The search covers 11 crystals that contain silicon. The goal is a density of 9.50 g/cm³ within 0.20 g/cm³, calculated for each candidate in turn with PET-OMat-S in UPET. For each candidate you already know the mean atomic mass, as listed here.

| candidate | structure | mean atomic mass (u) |
|---|---|---|
| HfWSiC | R3m | 101 |
| SiGeC | P3m1 | 38 |
| ZrTi3Si4 | Cmc2_1 | 43 |
| Si3Ge5Sn2 | I-4m2 | 68 |
| SiGeSn | Imm2 | 73 |
| ZrHfCo4Si4 | Cmmm | 62 |
| VIrSi | half-Heusler | 90 |
| NiPt3Si4 | Cmc2_1 | 95 |
| La2AuPt3Si4 | Amm2 | 117 |
| ZrSi3Ge2C2 | Pm | 43 |
| NbSi2 | P6_222 | 50 |

Among crystals that contain silicon, those with a higher mean atomic mass mostly have a higher density in earlier results, and this guides our choice. The first candidate is NiPt3Si4, and its density comes out as 10.78 g/cm³. The value is too high. Next is VIrSi, whose mean atomic mass of 90 u is lower, and the result is 9.48 g/cm³. That matches the target of 9.50 g/cm³, and the search ends after two runs.